Goal: a band gap of 1.58 eV for WMoSeS3 (single layer), within 0.01 eV, by choosing the strain along the line at right angles to a shortest lattice vector under uniaxial stress. Method: PBEsol, run in FLEUR MaX-R8.1. The geometries come from an earlier relaxation with r2SCAN. Only the settings -1.6, -0.8, 0, +0.8 and +1.6 % are open to us.

The starting point is +1.6 %. There the value is 1.51 eV.

The first run used an extreme setting. Its value is too low. Only settings on one side remain. The next run uses 0 %. It gives 1.65 eV.

A straight line through the last two runs reaches the target at about +0.80 %. The nearest available setting is +0.8 %. It gives 1.58 eV.

The target is reached at +0.8 %, with 1.58 eV. This took three runs.

All runs so far are collected below in the order in which they were carried out.

| strain (%) | band gap (eV) |
|---|---|
| 1.6 | 1.51 |
| 0 | 1.65 |
| 0.8 | 1.58 |